Goal: find the pressure at which the mean nearest-neighbour distance of ZrHfSe2O2 (Pmm2) reaches 2.2093 Å, within 0.0020 Å. Calculated with PBEsol in Quantum ESPRESSO 7.5. The available settings are 0, 2, 4, 6 and 8 GPa. Nothing in between can be run.

At 0 GPa the value is 2.2215 Å.

Value too high at this point. Pressure usually brings the atoms closer together, so we try 2 GPa next. The run gives 2.2098 Å. This meets the target of 2.2093 Å. Done after two runs.